Among 15 crystals of four elements, the aim is to find one with a volume per atom of 11.222 Å³, within 0.900 Å³, by calculating the volume per atom with PET-OMat-S in UPET 0.3.1 for one candidate after another. Listed below is the mean atomic mass of every candidate, which is known in advance.

| candidate | structure | mean atomic mass (u) |
|---|---|---|
| TiMnCo4Sn2 | P4/nmm | 72 |
| Ga2TlCuTe4 | I-42m | 115 |
| Al3CoCuRu | Amm2 | 51 |
| LuScBiP | P2/m | 115 |
| HfAg2WO6 | C2 | 67 |
| MgTiCu2O4 | P-6m2 | 33 |
| Zn4CdSeS4 | R3m | 58 |
| Ti4CrWN6 | C2/m | 43 |
| Co3Ni2IrRu2 | Pmmm | 86 |
| In2BSb2As | I-4m2 | 93 |
| GaIn3Sb3As | Cm | 107 |
| RbK3Na4Se4 | P-43m | 51 |
| Ti2TaRu4W | P4/mmm | 108 |
| Sc2InBN4 | P2/m | 34 |
| Si8Ge3Sn2C3 | P3m1 | 45 |

For crystals of four elements, earlier results indicate that the volume per atom is mostly larger where the mean atomic mass is higher. The search uses this as a guide.

1. For Zn4CdSeS4, the first candidate, the result is 21.944 Å³.
2. With the result above the target, Sc2InBN4 is chosen for its lower mean atomic mass of 34 u. It gives 13.267 Å³.
3. That is too high, so a crystal with a lower mean atomic mass comes next: MgTiCu2O4, whose mean atomic mass is 33 u. It gives 11.531 Å³.

The crystal thus meets the target within the tolerance, and the search ended.